To find the biaxial strain in the (0001) plane that brings the mean nearest-neighbour distance of YAgSn (P6_3mc) to 2.88 Å, within a tolerance of 0.01 Å, a sequence of PBEsol calculations was run with VASP 6.6.1. It should be kept in mind that the available settings are limited to 0, +1.2, +2.4 and +3.6 %.

Starting at 0 %, one obtains 2.86 Å.

The result so far was too low, and since stretching a crystal usually moves its atoms apart, the next run used +1.2 %, which gave 2.88 Å. As this result falls within the tolerance around the target of 2.88 Å, the search stopped at this point.